In this part we want to find the thickness of a film with (11-20) faces at which the electron affinity of Mg3HgSe2S2 (P3m1) reaches 3.83 eV, within 0.03 eV. To answer this we ran calculations with r2SCAN in VASP 6.6.1. The calculations could be done at 4.1, 6.2, 8.3 and 10.4 Å only.

At 10.4 Å, the result is 3.95 eV. The value from the first run, at the extreme setting, was too high. With only one direction left to go, we moved on to 6.2 Å. This run gave 3.66 eV. Since the results at 6.2 Å and 10.4 Å are on either side of the target, the next run is at 8.3 Å, in between. It gives 3.83 eV. That is within the tolerance, so the search stops here.